The task is to pick, from 15 crystals that contain cadmium, one with a band gap of 0.77 eV, allowing 0.10 eV either way. The band gap of each candidate is calculated with PBE+D3(BJ) in VASP 6.6.1, one at a time. For each candidate, the formation energy is known from previous calculations. These values are collected here.

```json
[
  {"candidate": "Cd3As2 (Pn-3m)", "formation energy (eV/atom)": 0.151},
  {"candidate": "CdTe (zinc blende)", "formation energy (eV/atom)": -0.349},
  {"candidate": "Cd2PbI6 (R3m)", "formation energy (eV/atom)": -0.877},
  {"candidate": "CdPbSeS (P3m1)", "formation energy (eV/atom)": -0.412},
  {"candidate": "CdTe5 (Pmna)", "formation energy (eV/atom)": 0.077},
  {"candidate": "CdHgSeS (P3m1)", "formation energy (eV/atom)": -0.371},
  {"candidate": "Cd3Br2Cl4 (P-1)", "formation energy (eV/atom)": -1.144},
  {"candidate": "Cd3HgBr3Cl5 (Cm)", "formation energy (eV/atom)": -1.008},
  {"candidate": "Cd2Bi2BrClO4 (Pm)", "formation energy (eV/atom)": -1.250},
  {"candidate": "CdPtF6 (R-3m)", "formation energy (eV/atom)": -1.552},
  {"candidate": "CdSnS3 (R3m)", "formation energy (eV/atom)": -0.425},
  {"candidate": "Rb2CdICl3 (Immm)", "formation energy (eV/atom)": -1.576},
  {"candidate": "Cd2As2O5 (P-3m1)", "formation energy (eV/atom)": -0.851},
  {"candidate": "CdSbS3 (C2/m)", "formation energy (eV/atom)": -0.268},
  {"candidate": "CdSiN2 (P-6m2)", "formation energy (eV/atom)": 0.988}
]
```

A useful guide here comes from earlier results for crystals that contain cadmium. In these, a higher formation energy is mostly found together with a smaller band gap, and we chose candidates accordingly.

1. The first candidate is Cd3HgBr3Cl5, and its band gap comes out as 2.38 eV.
2. The result is above the target. Following the rule of thumb, we turn to a higher formation energy and try CdTe5 (0.077 eV/atom), which gives 0.00 eV.
3. If the result changes linearly with the formation energy through the last two points, the target lies at about -0.274 eV/atom. We therefore take CdSbS3, whose formation energy of -0.268 eV/atom is the closest left, and get 0.75 eV.

This crystal is therefore the one we set out to find, with 0.77 eV as the target, and no further candidates needed checking.